This experiment searches 12 crystals that contain hydrogen for a linear thermal expansion coefficient at 300 K of 17.0 ×10⁻⁶/K, with a tolerance of 0.8 ×10⁻⁶/K. The linear thermal expansion coefficient at 300 K of each candidate is obtained separately with PET-OMAD-S in UPET.

Earlier calculations give the following values of bulk modulus for the candidates.

| candidate | structure | bulk modulus (GPa) |
|---|---|---|
| ScH2 | fluorite | 96 |
| BaH2 | fluorite | 31 |
| Ti3NbH8 | Pm-3m | 142 |
| GaHO2 | Pmn2_1 | 154 |
| Sr4H4Br3Cl | I4mm | 37 |
| SrHBr | P4/nmm | 36 |
| SrH2 | fluorite | 36 |
| BaHI | P4/nmm | 26 |
| CaH2 | fluorite | 46 |
| Ba2RuH6 | Fm-3m | 42 |
| CaGeBH | P3m1 | 81 |
| CaH2 | Pnma | 48 |

The choice is guided by earlier results for crystals that contain hydrogen: in most of them, a higher bulk modulus is accompanied by a smaller linear thermal expansion coefficient at 300 K.

Candidate 1: BaHI. Result: 25.8 ×10⁻⁶/K. Since the value lies above the target, CaGeBH is chosen for its higher bulk modulus of 81 GPa. Its result is 6.9 ×10⁻⁶/K. On a linear estimate the target corresponds to a bulk modulus of about 52 GPa. Among those left, CaH2 (Pnma) lies closest with 48 GPa. Its result is 16.1 ×10⁻⁶/K. Joining the two latest results by a straight line places the target near a bulk modulus of 45 GPa. CaH2 (fluorite), with 46 GPa, is the nearest remaining candidate and yields 16.8 ×10⁻⁶/K. The crystal sought has thus been found, and the search is complete.